Which of the crystals that contain selenium comes closest to the wanted maximum zone-centre phonon frequency without LO shift

Which of 11 crystals that contain selenium has a maximum zone-centre phonon frequency without LO shift of 345.7 cm⁻¹, within 10.0 cm⁻¹? To find out, we calculate the maximum zone-centre phonon frequency without LO shift for one candidate after another with r2SCAN+rVV10 in the unnamed code.

We start from the mean nearest-neighbour distance of each candidate, which earlier calculations provide, as shown in the following table.

```
candidate,mean nearest-neighbour distance (Å)
GaAsP2Se6 (R3),2.337
Sc3BiTe2Se4 (Cm),2.746
GaIn3Te2Se2 (P3m1),2.683
Ti2TeSe2S (P3m1),2.540
Al4Se3S (P3m1),2.413
PtSnSeS3 (P3m1),2.504
In4Se3S (P3m1),2.613
Cu4SeO (P-43m),1.895
GeSnSe2 (Pmc2_1),2.599
GeSb2Se4 (R3m),2.766
GaTlSeS (P-6m2),2.532
```

Among crystals that contain selenium, a larger mean nearest-neighbour distance has mostly gone together with a lower maximum zone-centre phonon frequency without LO shift in earlier results. We use this to choose the next candidate.

A first calculation for Sc3BiTe2Se4 gives a maximum zone-centre phonon frequency without LO shift of 274.6 cm⁻¹.

Below target. A candidate with a smaller mean nearest-neighbour distance is taken: In4Se3S, mean nearest-neighbour distance = 2.613 Å, giving 267.0 cm⁻¹.

The value for In4Se3S moved against the expected direction, so the mean nearest-neighbour distance is not all that counts here. We proceed with the remaining candidates. Because the result is too low, we choose Al4Se3S next, whose mean nearest-neighbour distance of 2.413 Å is smaller. Its value is 471.5 cm⁻¹.

Because the result is too high, we choose GeSnSe2 next, whose mean nearest-neighbour distance of 2.599 Å is larger. Its value is 222.6 cm⁻¹.

From a straight line through the previous two points, the target should correspond to a mean nearest-neighbour distance near 2.507 Å. PtSnSeS3, with 2.504 Å, is the closest candidate left and comes out at 342.8 cm⁻¹.

This crystal meets the tolerance, and the search closes after five runs.